The aim here is to find the pressure at which the lattice parameter c of Ni3Pd (Cmmm) reaches 8.6209 Å, within 0.0200 Å. This is done with calculations using MEAM in LAMMPS. Calculations can only be carried out at the following settings: 0, 4, 8 and 16 GPa.

The search starts at 4 GPa, where the result is 8.5249 Å.

At this stage the value is too low. Since pressure usually shortens the lattice parameters, the search moved to 0 GPa, and the calculation there gave 8.6146 Å.

Since this lies within the tolerance, no further runs are needed.